Which of 14 crystals that contain phosphorus has a formation energy of -0.43 eV/atom, to within 0.02 eV/atom? Calculations with SevenNet-l3i5 in SevenNet, one candidate at a time, answer this.

The table below lists the volume per atom for each candidate, taken from earlier calculations.

\begin{tabular}{lr}
\hline
candidate & volume per atom (Å³) \\
\hline
AlGa3P4 (P3m1) & 20.868 \\
MgSiP2 (Pna2\_1) & 21.313 \\
GaIn4As4P (R3m) & 27.820 \\
Ga5AsP4 (Imm2) & 21.326 \\
Nb4BPS2 (P-3m1) & 15.290 \\
MnNiP (P-62m) & 11.404 \\
In2SbP (R-3m) & 25.050 \\
NbCrP (Pnma) & 13.722 \\
Ta2NbPSe10 (Pmm2) & 26.493 \\
MnCoP (P-62m) & 11.271 \\
Co2NiRhP2 (P-62m) & 11.601 \\
Al4SbAs2P (P3m1) & 24.396 \\
MnFeCo2P2 (Pmn2\_1) & 11.044 \\
Al7SbAs2P4 (Cm) & 22.715 \\
\hline
\end{tabular}

Earlier results for crystals that contain phosphorus show that those with a larger volume per atom mostly have a higher formation energy, which guides the choice.

For MnNiP, the first candidate, the calculated formation energy is -0.59 eV/atom. Too low, then, so we look for a larger volume per atom and pick Nb4BPS2 (15.290 Å³). The result is -0.85 eV/atom. With Nb4BPS2, the result moves further from the target rather than closer, so the volume per atom alone cannot guide the search. We keep going. Since the value is too low, a crystal with a larger volume per atom comes next. That is GaIn4As4P, at 27.820 Å³, and it yields -0.25 eV/atom. The linear estimate from the last two results is a volume per atom of about 24.061 Å³. The closest remaining candidate is Al4SbAs2P, at 24.396 Å³, which gives -0.42 eV/atom. That matches the target of -0.43 eV/atom, and the search stops after four runs.